Setting the volume per atom of MgAu2F12 (P-4m2) through the choice of pressure

At which pressure does the volume per atom of MgAu2F12 (P-4m2) reach 15.533 Å³, within 0.070 Å³? PET-OMat-S+D3(BJ) calculations in UPET answer this. You can run the calculation at 0, 0.5, 1, 1.5 and 2 GPa, but at no other setting.

At 0 GPa, the first result is 15.670 Å³. The current result is too high. Because pressure lowers the volume per atom, the step goes to 0.5 GPa. It gives 15.317 Å³. The search ends without a match. 0 GPa and 0.5 GPa are adjacent settings whose results bracket 15.533 Å³, but neither is within the tolerance. Closest: 0 GPa, giving 15.670 Å³. A straight line between the two reaches the target near 0.19 GPa.